### A search through crystals that contain niobium for a wanted formation energy

To find the crystal among 12 crystals that contain niobium whose formation energy is −2.7507 eV/atom, within 0.0500 eV/atom, the candidates were calculated one by one with the unnamed plane-wave code at the r2SCAN level. Since the mean atomic mass is already available for every candidate, it is given in the following table.

| candidate | mean atomic mass (u) |
|---|---|
| ZrTi2NbB8 (Cmmm) | 30.53 |
| KNbO3 (R3m) | 36.00 |
| TaNbW2Si8 (P-1) | 72.18 |
| HfNbN2 (Pmm2) | 74.85 |
| HfNb3N4 (I4/mmm) | 64.15 |
| Nb3Al (Pm-3n) | 76.43 |
| NbAl2Co (I-4m2) | 51.45 |
| TiNb2N3 (Cmcm) | 45.95 |
| Nb2AsP (P-6m2) | 72.93 |
| TaNb2WC2 (P3m1) | 95.77 |
| Ti2TaNbAl4 (I4/mmm) | 59.69 |
| TaNb (Cmmm) | 136.93 |

Earlier results for crystals that contain niobium show that those with a higher mean atomic mass mostly also have a higher formation energy, and this trend was used to guide the choice of candidates.

1. I started with Nb2AsP, and its formation energy comes out as −0.9464 eV/atom.
2. The result is too high, which points to a lower mean atomic mass. The next candidate is therefore KNbO3, with a mean atomic mass of 36.00 u, and it gives −2.7781 eV/atom.

As this falls within the allowed deviation from −2.7507 eV/atom, this crystal is the one that was sought, and the search stopped here.